Here the question is which of 15 crystals of three elements reaches a minimum direct gap of 2.05 eV, within 0.10 eV. The candidates are calculated with LDA in VASP, one at a time. For each candidate, the mean nearest-neighbour distance is known from earlier calculations:

```
candidate         mean nearest-neighbour distance (Å)
Ge2SiN4 (Pm)                                    1.775
Cd3SeS2 (P3m1)                                  2.516
MgZn2O3 (Imm2)                                  1.948
Mo2SeS3 (Cm)                                    2.401
CsYO2 (P4mm)                                    2.319
MoSeS (P-6m2)                                   2.445
MgZn5O6 (P3m1)                                  1.950
TaSbO5 (I4mm)                                   1.893
BaCaH4 (P-6m2)                                  2.431
MgZn3O4 (Amm2)                                  1.922
Si2GeN4 (R3m)                                   1.836
AlB2N3 (I-4m2)                                  1.635
Ge5SnN8 (R-3m)                                  1.931
Si3GeO8 (Immm)                                  1.773
Sn2Bi2O7 (Fd-3m)                                2.120
```

Since earlier results for crystals of three elements show that a larger mean nearest-neighbour distance mostly goes with a smaller minimum direct gap, we can use the mean nearest-neighbour distance to guide the choice.

1. The first candidate is MgZn3O4, with a minimum direct gap of 1.31 eV.
2. Below the target: a smaller mean nearest-neighbour distance is needed, and Si3GeO8, at 1.773 Å, gives 3.90 eV.
3. A linear estimate from the two most recent results suggests a mean nearest-neighbour distance of roughly 1.879 Å. The closest candidate left is TaSbO5, at 1.893 Å, which yields 1.97 eV.

This crystal therefore meets the target, and the search stops after three runs.